This search looks for the biaxial strain in the (100) plane at which the minimum direct gap of Zr4HfO10 (I4/m) comes to 3.48 eV, to within 0.01 eV. LDA (VWN) calculations, run in FLEUR. Before this step, each structure was relaxed with PBE. We can compute at 0, +0.5, +1 and +1.5 %, and at no setting in between.

First run at 0 % gives 3.50 eV. Run one sat at the edge of the available settings and came out too high. With one side left to search, +1 % is next. Result: 3.40 eV. Between 0 % and +1 % the target is crossed, so +0.5 % is tried: 3.48 eV. This is within tolerance of the target, so the search ends.